Locating a prescribed band gap within crystals that contain titanium

We seek, among 13 crystals that contain titanium, a crystal whose band gap is 1.784 eV, to within 0.090 eV. Candidates are calculated one after another with PBE in CP2K.

The following table gives the mean nearest-neighbour distance of the candidates. The values come from earlier calculations.

| candidate | mean nearest-neighbour distance (Å) |
|---|---|
| BaTiO3 (Pm) | 2.068 |
| TiV2W (Heusler) | 2.683 |
| CaTi2PbO6 (Amm2) | 1.975 |
| Ti2SiGeN4O2 (P1) | 1.758 |
| TiTaSi4 (P2_1/m) | 2.514 |
| TiPtSi4 (R-3m) | 2.505 |
| BaSrTi2O6 (Pm) | 2.058 |
| SrTiNbSnO6 (F-43m) | 2.168 |
| ZrTiS4 (P2_1/m) | 2.495 |
| KLaTi2O6 (P4/mmm) | 2.116 |
| CaTiO3 (R3m) | 1.991 |
| Ti3MoSi4 (Pm) | 2.476 |
| TiCoAs (half-Heusler) | 2.432 |

Among crystals that contain titanium, a larger mean nearest-neighbour distance has in earlier results mostly gone together with a smaller band gap. The search draws on this tendency. For BaTiO3, the first candidate, the calculation yields 2.342 eV. The value lies above the target. A larger mean nearest-neighbour distance is called for, and SrTiNbSnO6, at 2.168 Å, gives 0.000 eV. A straight line through the last two results puts the target at a mean nearest-neighbour distance of about 2.092 Å. Among the remaining candidates, KLaTi2O6 comes nearest with 2.116 Å, and it gives 1.735 eV. This meets the target of 1.784 eV within the tolerance. The crystal sought has been found after three runs.